The aim here is to find the biaxial strain in the (0001) plane at which Al2CS (R3m) has a density of 2.73 g/cm³ to within 0.01 g/cm³. We address this with PBEsol in ABINIT 10.8.3. Runs are available at -3, -2, -1 and 0 % and at no other settings.

A first run at 0 % returns 2.65 g/cm³.

The value so far is too low. Since stretching a crystal usually lowers its density, the next run moved to -1 %, which gave 2.69 g/cm³.

The linear estimate based on the last two runs is about -2.0 %. Running at -2 %, the nearest setting on offer, gives 2.73 g/cm³.

This is within the tolerance of the target value, so the search ends here after three runs.